Among 11 crystals of space group P4/mmm, we searched for one with an effective electron mass of 0.27 mₑ, within 0.01 mₑ, calculating one candidate at a time with VASP 6.6.1 at the MS2 level. Earlier calculations provide the band gap for every candidate, as summarized below.

```
candidate  band gap (eV)
ScInN2               0.6
CaGeSn2O6            2.5
SrCaHf2O6            4.0
BaSrHf2O6            3.9
BaSn2PbO6            1.7
BaCaSn2O6            1.7
SrHf2PbO6            3.4
SrCaSn2O6            2.0
MgZnO2               1.7
CsSnBrCl2            0.6
CaSn2PbO6            2.2
```

Among crystals of space group P4/mmm, a larger band gap has mostly gone with a larger effective electron mass in earlier results, and the choice of candidates is guided by this.

Calculated first, BaSn2PbO6 has an effective electron mass of 0.25 mₑ. As the result is too low, SrCaSn2O6 was taken next because of its larger band gap, 2.0 eV, and it gives 0.22 mₑ. This result for SrCaSn2O6 goes against the rule of thumb, moving away from the target, and so the band gap cannot be all that matters. With the result below the target, we turned to CaSn2PbO6, whose band gap of 2.2 eV is larger, and found 0.27 mₑ. After three runs, CaSn2PbO6 yields 0.27 mₑ, which satisfies the target.